The question considered is which pressure brings the lattice parameter a of Na2MgC2O6 (R-3) to 4.902 Å, with a tolerance of 0.007 Å. It is answered by PBE calculations in CP2K. Calculations are available only at the following settings: 0, 2.5, 5 and 7.5 GPa.

The run at 0 GPa, the first of the series, gives 5.004 Å. As pressure usually shortens the lattice parameters, and the value obtained so far was too high, the search continued with 2.5 GPa. The result was 4.958 Å.

From the last two points, a linear estimate puts the target at roughly 5.5 GPa. The nearest setting is 5 GPa, where the result is 4.921 Å. Moving further in the same direction, the next run is made at 7.5 GPa. It gives 4.888 Å. For this entry no available setting is accepted. The target, 4.902 Å, falls between the results at 5 GPa and 7.5 GPa, two neighbouring settings, and neither is within the tolerance. The closest value, 4.888 Å, comes from 7.5 GPa. On a straight line between the two results the target corresponds to about 6.4 GPa.